# Search for the pressure at which H2C7S6 (P-1) reaches a target volume per atom

For H2C7S6 (P-1), the pressure is varied until the volume per atom comes within 0.1 Å³ of 12.6 Å³, with each setting calculated in VASP at the HSE06+D3 level. The available settings are limited to 0, 2, 4 and 6 GPa, and no runs are possible at other values.

The initial setting is 0 GPa, for which the calculation gives 16.1 Å³.

The value obtained so far is too high. Since pressure lowers the volume per atom, the next run is made with 2 GPa, which gives 14.0 Å³.

A straight line through the last two runs reaches the target at about 3.3 GPa. The nearest available setting, 4 GPa, is used next and gives 13.0 Å³.

The last step went in the right direction but not far enough, so the next run is made further on, at 6 GPa. It gives 12.3 Å³.

Neither 4 GPa nor 6 GPa gives a result within the tolerance, although the target of 12.6 Å³ lies between their results and no setting exists between them. The nearest result is 12.3 Å³, obtained for 6 GPa. By straight-line interpolation, the target would be reached at about 5.1 GPa.